For GePb3C2 (P3m1), the pressure giving a mean nearest-neighbour distance of 2.4074 Å within 0.0010 Å is searched for, using PBEsol as implemented in Quantum ESPRESSO. The settings considered here are restricted to 0, 1, 2 and 3 GPa.

An initial run is made at 0 GPa and results in 2.4267 Å. It is known that pressure usually brings the atoms closer together. With the current value too high, the calculation was therefore repeated at 2 GPa, which yielded 2.4075 Å. The target is thus reached within the tolerance, and the search was completed after two runs.